Which biaxial strain in the (001) plane brings the band gap of NaLiCu2Se2 (Immm) to 1.05 eV within 0.01 eV? Runs with r2SCAN in the unnamed plane-wave code answer this. The relaxed structures come from PBEsol. The search is limited to -2, -1, 0, +1 and +2 %. Runs at other settings are not possible.

A first calculation at 0 % returns 1.08 eV. That is too high. We need a second point to see the trend and choose -2 %. The result is 1.02 eV.

A linear estimate from the last two runs points to about -1.0 %. We run the nearest setting, -1 %, and get 1.05 eV. This is within the tolerance, so the search ends.